## TlGeI3 (R3m): finding the strain along [0001] under uniaxial stress that gives the wanted minimum direct gap

I wanted the strain along [0001] under uniaxial stress at which TlGeI3 (R3m) has a minimum direct gap of 1.50 eV, to within 0.01 eV. To find it, I ran G0W0@PBE in VASP 6.6.1. All structures come from an earlier relaxation with r2SCAN. The only settings available for runs are -0.8, 0, +0.8 and +1.6 %.

Starting at 0 %, I get 1.45 eV. The result is too low. I made a second run at +1.6 % to find the direction, and it gives 1.57 eV. A straight line through the last two runs reaches the target at about +0.67 %. The nearest setting available is +0.8 %, which gives 1.51 eV. This meets the target of 1.50 eV within the tolerance, and I stopped after three runs.